## Targeting a specified mean nearest-neighbour distance in CrC (rock salt) through control of biaxial strain in the (001) plane

This search seeks the biaxial strain in the (001) plane for which CrC (rock salt) has a mean nearest-neighbour distance of 1.946 Å, with a tolerance of 0.003 Å. Each run is a MACE-MPA-0 calculation performed in MACE 0.3.16. Within this study, a crystal can be evaluated at -3, -2, -1 and 0 % only.

At 0 %, the initial calculation yields 2.009 Å. The result up to this point is too high. Given that stretching a crystal usually moves its atoms apart, the setting -1 % is examined next. It gives 1.989 Å. The last two results, joined by a straight line, point to about -3.2 %. Calculation at the nearest available setting, -3 %, returns 1.948 Å. At -3 % the value of 1.948 Å meets the target, and the search concludes after three runs.

The following table summarises all runs in the sequence in which they were performed.

| strain (%) | mean nearest-neighbour distance (Å) |
|---|---|
| 0 | 2.009 |
| -1 | 1.989 |
| -3 | 1.948 |